Which of the germanium-doped crystals has the wanted substitution energy

Target: a substitution energy of 1.12 eV, within 0.09 eV. Candidates: 15 germanium-doped crystals. Each is calculated in turn with PBE in VASP. The distance to the site's neighbours of each candidate is known from earlier calculations. The table lists them.

| candidate | crystal structure | defect | mean distance to neighbours (Å) |
|---|---|---|---|
| In2BAs2P | I-4m2 | Ge-doped, cell of 30 atoms | 2.685 |
| Al3InAs4 | P-43m | Ge-doped, cell of 32 atoms | 2.580 |
| ScAlAs2 | R-3m | Ge-doped, cell of 28 atoms | 2.746 |
| Al4SbAsP2 | P-42m | Ge-doped, cell of 32 atoms | 2.494 |
| InAgO2 | P6_3/mmc | Ge-doped, cell of 32 atoms | 2.004 |
| CoNiSi4 | R-3m | Ge-doped, cell of 24 atoms | 2.572 |
| ZrHfCu2Si4 | P4mm | Ge-doped, cell of 32 atoms | 2.493 |
| MgGa2O4 | spinel | Ge-doped, cell of 28 atoms | 2.039 |
| In4SbAsP2 | R3m | Ge-doped, cell of 32 atoms | 2.595 |
| ScGaN2 | R-3m | Ge-doped, cell of 28 atoms | 2.110 |
| GaIn3P4 | R3m | Ge-doped, cell of 32 atoms | 2.499 |
| AlGa2SbAs2 | Cm | Ge-doped, cell of 36 atoms | 2.494 |
| Al2AsP | R3m | Ge-doped, +1.2% biaxial strain in the (0001) plane, cell of 28 atoms | 2.471 |
| Sc2AlGaO6 | R3 | Ge-doped, cell of 40 atoms | 2.099 |
| TaAlSiC | R3m | Ge-doped, cell of 28 atoms | 2.931 |

For germanium-doped crystals, earlier results indicate that the substitution energy is mostly lower where the distance to the site's neighbours is larger. The search uses this to decide which candidate to try.

First candidate: Ge-doped MgGa2O4, with 2.34 eV.

Above the target. A larger distance to the site's neighbours is needed, so Ge-doped Al2AsP comes next, with 2.471 Å. Its result is 2.01 eV.

Too high, so the search moves to a larger distance to the site's neighbours. Ge-doped In2BAs2P has 2.685 Å and gives -1.62 eV.

The last two results, joined by a straight line, point to a distance to the site's neighbours of about 2.523 Å. Ge-doped GaIn3P4, at 2.499 Å, is the closest left. It gives 1.16 eV.

This is the one that was looked for, with the target of 1.12 eV met.